Calculations with SevenNet-l3i5, performed in SevenNet, are used to determine the strain along [11-20] under uniaxial stress at which Si7SnC8 (P3m1) attains a transverse strain of 0.74 %, within 0.08 %. Runs are restricted to the settings -3, -1.5, +1.5 and +3 %.

The first run, at +3 %, gives -0.75 %.

At this stage the result was too low. It is known that a crystal that is stretched in one direction usually shrinks across it. Accordingly, the search moved to -1.5 %, where the calculated value was 0.38 %.

The straight line through the two most recent points crosses the target at about -2.9 %. A run at -3 %, the nearest available setting, gives 0.76 %.

This satisfies the tolerance. In total the search comprised three runs.